## Finding the strain along [0001] under uniaxial stress at which ZnSnS2 (R-3m) reaches a target minimum direct gap

Here the task is to find which strain along [0001] under uniaxial stress gives ZnSnS2 (R-3m) a minimum direct gap of 0.95 eV, within 0.01 eV, and rev-vdW-DF2 calculations in VASP do the work. We're limited here, because the only settings available for a run are 0, +1, +2 and +3 %.

We start at 0 %, which gives 0.75 eV.

An extreme setting was tried first, and its value is too low. The search therefore moves to the remaining side, starting with +2 %, which yields 0.89 eV.

From the last two runs, a straight line suggests about +2.9 %. So +3 % is next, being the nearest we have, and it comes out at 0.95 eV.

That is close enough, and with three runs made the search is finished.

The following table lists each of these runs, from the first one to the last.

| strain (%) | minimum direct gap (eV) |
|---|---|
| 0 | 0.75 |
| 2 | 0.89 |
| 3 | 0.95 |